# A search among crystals that contain vanadium for a given bulk modulus

A search was undertaken among 13 crystals that contain vanadium for a bulk modulus of 150 GPa, within 9 GPa. Candidates are treated individually, with PET-OMat-S in UPET.

Earlier calculations give the following values of the volume per atom for the candidates.

\begin{tabular}{lrr}
\hline
candidate & structure & volume per atom (Å³) \\
\hline
VWSi2Ge2 & Amm2 & 14.25 \\
ZrV2C3 & I4/mmm & 10.49 \\
Hf2TiVMo8 & P-4m2 & 17.34 \\
TaNb2VN4 & Pmm2 & 10.49 \\
K3VBi2O9 & P4/mmm & 14.52 \\
TaNbV2N4 & Pm & 9.89 \\
HfV2 & cubic Laves & 16.28 \\
VPd2PtSi4 & Pm & 14.79 \\
Hf2VNiSi4 & Pm & 15.66 \\
HfVMoC2 & R3m & 12.10 \\
TaVB2 & R-3m & 11.00 \\
NbVAs4 & Cm & 17.45 \\
Hf2VC3 & Immm & 11.40 \\
\hline
\end{tabular}

Earlier results for crystals that contain vanadium show that those with a larger volume per atom mostly have a lower bulk modulus, and this guides the choice of candidates.

The first candidate is Hf2VC3, whose bulk modulus comes out as 241 GPa. As the value is too high, the search moved to a larger volume per atom, taking VWSi2Ge2 (14.25 Å³). The outcome was 166 GPa. Joining the last two results by a straight line gives a volume per atom of about 14.86 Å³ for the target. Among those left, VPd2PtSi4 (14.79 Å³) is nearest, and its result was 150 GPa. This identifies the crystal sought, and no further candidates need to be examined.